The goal is a uniaxial stress of −1.37 GPa for Zn7HgTe7Se (Pm), within 0.10 GPa. We change the strain along [001] under uniaxial stress and calculate the uniaxial stress with Stillinger-Weber, using LAMMPS. Pick the setting from this list: -2, -1, +1 and +2 %. Other values cannot be run.

The first run is at +2 %. It gives 1.37 GPa. The value so far is too high. Since more stretching needs more tensile stress, we move to +1 %. It gives 0.70 GPa.

A straight line through the last two points crosses the target near −2.1 %. The closest setting we can run is −2 %. It gives −1.34 GPa. The result is within the tolerance. The search is done.